At which biaxial strain in the (0001) plane does the density of AlIn2Sb2As (P3m1) come to 5.324 g/cm³, to within 0.010 g/cm³? Calculations with PBEsol in VASP are used to answer this. Calculations are available only at the following settings: -1.6, -0.8, 0, +0.8 and +1.6 %.

Starting at 0 %, the value obtained is 5.205 g/cm³.

So far the result is too low. It is known that stretching a crystal usually lowers its density. The search therefore moves to -1.6 %, which yields 5.323 g/cm³. This value meets the target of 5.324 g/cm³ within the tolerance, which concludes the search.